### Finding the pressure for a target mean nearest-neighbour distance in LaLuMgO4 (Aem2)

For LaLuMgO4 (Aem2), the pressure is varied until the mean nearest-neighbour distance reaches 2.049 Å, within 0.001 Å. Each value comes from PBEsol in VASP. Settings available for runs: 0, 2, 4 and 6 GPa. Intermediate values are not covered.

Starting at 2 GPa, the result is 2.061 Å. Pressure usually brings the atoms closer together. With the value so far too high, the search continues at 4 GPa, which yields 2.055 Å. A straight line through the two latest runs hits the target near 6.0 GPa, so the next run is at 6 GPa. It gives 2.048 Å. The result lies within the tolerance, and the search ends after three runs.

The table below lists all runs described above, in the order in which they were made.

```
pressure (GPa),mean nearest-neighbour distance (Å)
2,2.061
4,2.055
6,2.048
```